Among 10 crystals that contain silicon, the aim is to find one whose transverse speed of sound is 2.506 km/s, within 0.100 km/s. Each candidate is calculated in turn with PET-OMAD-S using UPET.

For each candidate, the volume per atom is already known from earlier calculations:

```
candidate  structure  volume per atom (Å³)
La2Y2Si3       P-6m2                 30.50
Si7SnC8          R3m                 11.00
Si3C           P-3m1                 14.52
VWSi4         P4/mmm                 12.95
PtSi       NiAs type                 15.68
Si7Ge           P3m1                 20.31
NbMoSi          Fmmm                 15.04
TiBeSi      P6_3/mmc                 12.28
SiS2           I-42d                 21.76
LaIr2Si2      I4/mmm                 17.25
```

For crystals that contain silicon, earlier results suggest that the transverse speed of sound is mostly lower where the volume per atom is larger. The choice of candidates follows this trend.

1. Starting with NbMoSi, the transverse speed of sound comes out at 3.471 km/s.
2. Too high, so LaIr2Si2 is tried next, with a larger volume per atom of 17.25 Å³. Its result is 3.038 km/s.
3. On a straight line through the two latest results, the target corresponds to a volume per atom near 19.97 Å³. Next is Si7Ge, the closest of those left at 20.31 Å³. It gives 4.194 km/s.
4. The result for Si7Ge moved away from the target, against the rule of thumb, so the volume per atom is not all that counts. The search continues. Since the value is too high, the search turns to a larger volume per atom, choosing La2Y2Si3 (30.50 Å³). It gives 1.639 km/s.
5. The result is below the target. The next candidate, SiS2, has a smaller volume per atom of 21.76 Å³ and gives 2.523 km/s.

Since the value is within the tolerance, this crystal is the answer, and no further crystals need to be checked.